### Searching among crystals of space group R3m for a crystal with a chosen volume per atom

Which of 11 crystals of space group R3m has a volume per atom of 14.6 Å³, to within 0.8 Å³? The volume per atom is calculated for one candidate after another with PBEsol in VASP.

The table gives the known mean atomic mass of every candidate.

\begin{tabular}{lr}
\hline
candidate & mean atomic mass (u) \\
\hline
In4BAs2P3 & 71 \\
InCuO2 & 53 \\
Ni2PdRu2Si10 & 47 \\
Ga2In2Sb3P & 96 \\
InTe3 & 124 \\
AlIn3BiAs3 & 101 \\
KTiSe2 & 61 \\
RbK3ZnP2 & 47 \\
MgZnO2 & 30 \\
SiSn3Pb6 & 163 \\
MnCd4Se5 & 90 \\
\hline
\end{tabular}

Earlier results for crystals of space group R3m show that those with a higher mean atomic mass mostly have a larger volume per atom. This guides the choice among the candidates. For the first candidate, KTiSe2, the volume per atom comes out at 23.1 Å³. Since the result is too high, Ni2PdRu2Si10 is chosen next for its lower mean atomic mass of 47 u, and it gives 14.3 Å³. That matches 14.6 Å³ closely enough, so the search stops after two runs.